# Screening of films with (010) faces for a chosen value of the ionisation energy

Among 14 films with (010) faces, I look for an ionisation energy of 4.8 eV within 0.2 eV. Each candidate is calculated in turn with HSE06 in VASP. For the crystal structures, I relied on a prior relaxation performed with PBEsol.

From earlier calculations, I have the following values of band gap for the candidates.

| candidate | crystal structure | film | band gap (eV) |
|---|---|---|---|
| AlGa2In2P5(010) | Imm2 | 4.0 Å | 2.492 |
| Mg3ZnO4(010) | C2/m | 4.5 Å | 2.067 |
| Sc2TiSiO7(010) | Cm | 8.7 Å | 5.651 |
| HfO2(010) | P2_1/c | 7.8 Å | 3.004 |
| Tl2BiSbSe4(010) | C2/m | 10.5 Å | 0.203 |
| Cu2SnS3(010) | Cc | 11.4 Å | 0.967 |
| TiGeO4(010) | Cmmm | 9.6 Å | 2.305 |
| CaMgSi(010) | – | 9 Å, Mg at the surface | 0.691 |
| SiGeO4(010) | Cmmm | 12.3 Å | 3.942 |
| AlIn4Sb3As2(010) | Cm | 8.9 Å | 1.553 |
| CsHClF(010) | Ima2 | 6.9 Å | 6.423 |
| AlIn2Sb2P(010) | Imm2 | 8.8 Å | 1.070 |
| Mg5Se2S3(010) | Cm | 4.1 Å | 4.336 |
| In2IBr(010) | Amm2 | 9.3 Å | 1.824 |

For films with (010) faces, earlier results indicate that the ionisation energy is mostly higher where the band gap is larger. This guides my choice.

The first candidate is AlGa2In2P5(010), for which I obtain 5.8 eV.

With the result above the target, I move to AlIn2Sb2P(010), whose band gap of 1.070 eV is smaller. The calculation gives 4.9 eV.

This crystal matches the target of 4.8 eV within the tolerance, so it is the one I was looking for. The search took two runs.